# Finding a crystal with a chosen band gap among crystals that contain gallium

Among 14 crystals that contain gallium, we search for one with a band gap of 0.27 eV within 0.05 eV, calculating each candidate separately with r2SCAN in VASP 6.6.1. The calculations used crystal structures that had been relaxed beforehand with PBEsol.

The candidates and their known mean atomic masses are listed in the table.

| candidate | structure | mean atomic mass (u) |
|---|---|---|
| Ga3InCu4O8 | P-3m1 | 44.14 |
| Ga2InHg3C3 | P-62m | 99.12 |
| GaPt7 | Fm-3m | 179.41 |
| Mn9Ga2In | P-62m | 62.39 |
| Al2Ga2Se3S3 | Cm | 52.65 |
| Sc6GaN7 | R-3m | 31.25 |
| Ga3In2Sb5 | Imm2 | 104.76 |
| YSc3Ga3In2N9 | P31m | 43.81 |
| Ga2CuAgO4 | P-6m2 | 46.86 |
| ScAl2GaN4 | P4mm | 28.08 |
| TiAlGa2O6 | R3 | 31.03 |
| GaIn2As3 | Imm2 | 87.35 |
| Be4GaRe | F-43m | 48.66 |
| Ga2In2Sb3P | R3m | 95.67 |

For crystals that contain gallium, earlier results show that a higher mean atomic mass mostly goes with a smaller band gap, and the choice of candidates followed this trend.

1. For the first candidate, Ga3InCu4O8, the result is 0.91 eV.
2. Since the value is too high, the next candidate is GaIn2As3, with a higher mean atomic mass of 87.35 u. Its result is 0.26 eV.

This crystal meets the target within the tolerance, which ended the search after two runs.